Solving for the pressure at which TiH2 (fluorite) reaches a target lattice parameter a

The pressure is varied for TiH2 (fluorite). The aim is a lattice parameter a of 4.4069 Å, with a tolerance of 0.0020 Å. VASP 6.6.1 computes each run with PBE. The search is limited to the settings 0, 1.5, 3 and 4.5 GPa.

We start at 0 GPa. The result is 4.4224 Å. The value so far is too high. We know that pressure usually shortens the lattice parameters. The next setting is therefore 3 GPa. It gives 4.3923 Å.

Draw a straight line through the last two points. It meets the target near 1.5 GPa. At 1.5 GPa, the closest setting, we get 4.4070 Å. This is close enough. The search is complete after three runs.